The target is a formation energy of -0.848 eV/atom within 0.070 eV/atom. Candidates are 13 crystals that contain magnesium, calculated successively with PBEsol in VASP.

The volume per atom of each candidate is known from earlier calculations, as listed below.

```
candidate    structure  volume per atom (Å³)
MgZnPI              Pm                  27.3
BaMgIrO4          I4mm                  13.1
MgCd2Te2S        I-4m2                  30.5
CaMg2BiP          P3m1                  25.1
Mg3CdTe3Se      P4/mmm                  24.9
Mg3SeS2           Cmcm                  18.4
MgZn4CdS6           C2                  20.6
MgCd2Hg3Te6       P3m1                  34.3
MgCd2Cu3P4       P-42m                  18.0
Li4Mg3ZnAs4      P-43m                  18.8
LuMg6Hf          P-6m2                  22.3
MgCdS2            P3m1                  23.7
Mg6CdO7         I4/mmm                  10.1
```

Earlier results show that crystals that contain magnesium with a larger volume per atom mostly have a higher formation energy. The selection follows this trend.

For Mg3SeS2, the first candidate, the formation energy is -1.385 eV/atom. The result falls short of the target. Next is LuMg6Hf, with a larger volume per atom of 22.3 Å³, which yields 0.076 eV/atom. The linear estimate is a volume per atom of about 19.8 Å³. MgZn4CdS6, whose volume per atom is 20.6 Å³, comes nearest and gives -0.873 eV/atom. This crystal meets the target of -0.848 eV/atom, ending the search after three runs.